The aim of this search is a band gap of 1.01 eV within 0.09 eV among 12 crystals that contain cadmium. The band gap of each candidate was calculated individually with HSE06 in VASP 6.6.1. The crystal structures had been relaxed with PBE before these calculations.

I used the already known mean atomic masses of the candidates, collected in the following table.

```
candidate            mean atomic mass (u)
Mg3Cd3Se2S4 (P3m1)                     58
Be2Cd2HgSe5 (P3m1)                     84
ZnCd3Sn2Se5S (P3m1)                    89
MgCdTeS (R3m)                          74
ScInCdSe4 (P222)                       84
Zn3Cd3Se2S4 (P3m1)                     68
CdPbSeS (P6_3mc)                      108
MgCdHg2Te3S (Pm)                      119
Zn2Cd2GeSnO8 (Pmm2)                    48
MgZnCd6Se5S3 (Cm)                      78
CdHgIr2O6 (Amm2)                       79
MnCdTe2 (P-3m1)                       106
```

For crystals that contain cadmium, earlier calculations show that the band gap mostly falls as the mean atomic mass rises: a higher mean atomic mass usually comes with a smaller band gap. This guided my choice.

Starting with Mg3Cd3Se2S4, I obtain 2.70 eV.

Since the result exceeds the target, the next candidate has a higher mean atomic mass. I took MnCdTe2 (106 u) and obtained 0.00 eV.

From a linear estimate based on the last two results, the target corresponds to a mean atomic mass near 88 u. The closest remaining candidate is ZnCd3Sn2Se5S, with 89 u. Its result is 1.05 eV.

With this result, the crystal meets the target value 1.01 eV, and no further candidates were needed.